Here is the search for a volume per atom of 19.53 Å³, within 0.50 Å³, among 10 crystals of four elements. The volume per atom was calculated for one candidate at a time, with AM05 in SIESTA. We already have the mean atomic mass for all of them, as listed here.

```json
[
  {"candidate": "In4SeSO4 (P-6m2)", "mean atomic mass (u)": 63.43},
  {"candidate": "Al2GaInTe4 (I222)", "mean atomic mass (u)": 93.61},
  {"candidate": "CaCoNiSb2 (I-4m2)", "mean atomic mass (u)": 80.24},
  {"candidate": "Cu4SiGeS6 (P1)", "mean atomic mass (u)": 45.60},
  {"candidate": "Hf2TiMoSi8 (P2)", "mean atomic mass (u)": 60.46},
  {"candidate": "Sr2Hf2Pb2As (Cc)", "mean atomic mass (u)": 145.93},
  {"candidate": "SrCaCd4Sb4 (C2/m)", "mean atomic mass (u)": 106.44},
  {"candidate": "Cu2HgGeS4 (I-42m)", "mean atomic mass (u)": 66.07},
  {"candidate": "HfCoSi2Ge2 (R3m)", "mean atomic mass (u)": 73.14},
  {"candidate": "InCd2AgSe4 (I-42m)", "mean atomic mass (u)": 95.42}
]
```

Within crystals of four elements, earlier results point to a larger volume per atom for those with a higher mean atomic mass in most cases, so I used that as a guide. InCd2AgSe4 was calculated first and gave a volume per atom of 28.12 Å³. That is too high, so the next candidate had a lower mean atomic mass: Hf2TiMoSi8, at 60.46 u. It gave 14.50 Å³. A straight line through the last two results puts the target at a mean atomic mass of about 73.37 u. Of those left, HfCoSi2Ge2 comes nearest with 73.14 u, and it gave 15.89 Å³. The value falls short, which calls for a higher mean atomic mass. Al2GaInTe4, with 93.61 u, gave 28.42 Å³. A linear estimate based on the last two runs points to a mean atomic mass of about 79.09 u, so I took CaCoNiSb2, whose mean atomic mass of 80.24 u is the nearest remaining. It gave 19.76 Å³. This crystal fits the target, so no further candidates needed checking.